Search over the thickness of a film with (010) faces for AlGaInAs3 (Imm2), target ionisation energy 5.317 eV, tolerance 0.010 eV. Method HSE06@PBE, program GPAW 26.7.0. All structures had been relaxed with PBE prior to the calculations. The calculations can be done at 4.2, 6.2, 8.3 and 10.4 Å and at no other settings.

Starting at 4.2 Å, the result is 5.609 eV. The starting setting was the end of the available range, and its value was too high. The search can move in one direction only. Next: 8.3 Å, giving 5.377 eV. Still short of the target. Next run further on, at 10.4 Å: 5.323 eV. That meets the target 5.317 eV within tolerance. Search stopped after three runs.